Objective: find the share of S replaced by Se at which the Young's modulus of LiGaS2 (I-42d) reaches 41.52 GPa within 0.40 GPa. Each run is a SevenNet-0 calculation in SevenNet. Runs are available only at the following settings: 25, 50, 75 and 100 %.

The initial calculation at 100 % yields 38.23 GPa. Run 1 was made at an extreme setting, and its result was too low. The search therefore continues on one side only, with 50 %. Result: 44.05 GPa. A straight line through the two most recent results crosses the target at approximately 72 %. Calculated at 75 %: 41.33 GPa. This value lies within the tolerance around the target of 41.52 GPa, so the search stops here.